The task is to find the pressure at which GePbAsP (R3m) has a volume per atom of 26.9 Å³, within 0.3 Å³. I use PET-MAD-S 1.6+D3(BJ) in UPET 0.3.1 for the calculations. For this exercise, runs are possible at 0, 2, 4 and 8 GPa only.

I start at 0 GPa and get 29.4 Å³.

The current result is too high. I use the fact that pressure lowers the volume per atom to choose the side, and run 2 GPa. The result is 27.1 Å³.

Close enough: the search finishes here, after two runs in total.